Task: find which of 12 crystals that contain scandium has a band gap of 4.464 eV within 0.100 eV, calculating the band gap with PW91 in GPAW for one candidate at a time. The geometries come from an earlier relaxation with PBE.

Candidates with their known mean atomic mass:

```
candidate,structure,mean atomic mass (u)
Sc2GaInSe6,P-3m1,74.8
ScSi4Sn3,Pm-3m,64.2
ScAlCl6,R-3,35.6
Sc2GaInO6,P-3m1,37.0
ScAl2GaO6,R3,26.5
ScInO3,Cm,41.6
ScGaO3,C2/m,32.5
ScPb2BiO6,P4/mmm,76.4
Sc2AlN3,I4/mmm,26.5
ScGa3O6,R3,35.0
Sc2Ni2Sn,P4/mbm,65.2
ScAlBr6,R-3,68.9
```

Guide: for crystals that contain scandium, earlier results show a smaller band gap mostly where the mean atomic mass is higher. Start with ScInO3: 2.263 eV. Too low. Next is ScAl2GaO6, whose mean atomic mass is lower (26.5 u). Result: 4.455 eV. So this crystal is the one sought.